Calculations with PBEsol in Quantum ESPRESSO were used to find the pressure at which the volume per atom of Ba2HfTiO6 (P4/mmm) came to 12.7 Å³, to within 0.1 Å³. Runs were available for 0, 3, 6 and 12 GPa, and only for these.

Starting at 0 GPa, the calculation returned 13.5 Å³. The result up to this point was too high, and pressure lowers the volume per atom. The search accordingly moved to 3 GPa, where the value was 13.3 Å³.

The straight line through the last two points crossed the target at about 12.0 GPa. At 12 GPa, the nearest setting, the result was 12.7 Å³. Since this met the target within the tolerance, the search was complete after three runs.